# Tuning the transverse strain of MnGaPt (P6_3/mmc) by strain along [1-100] under uniaxial stress

Calculations with PET-OMat-S in UPET 0.3.1 are used to find the strain along [1-100] under uniaxial stress at which the transverse strain of MnGaPt (P6_3/mmc) comes to 0.38 %, to within 0.04 %. Calculations are available only at -1, -0.5, +0.5 and +1 %.

The search begins at −0.5 %, where the result is 0.19 %.

The value obtained so far is too low. Since a crystal that is stretched in one direction usually shrinks across it, the next setting is −1 %, which gives 0.39 %.

This is within the tolerance of the target, and the search ends here.

If interpolated between the runs, a value of exactly 0.38 % is obtained at approximately −0.975 %.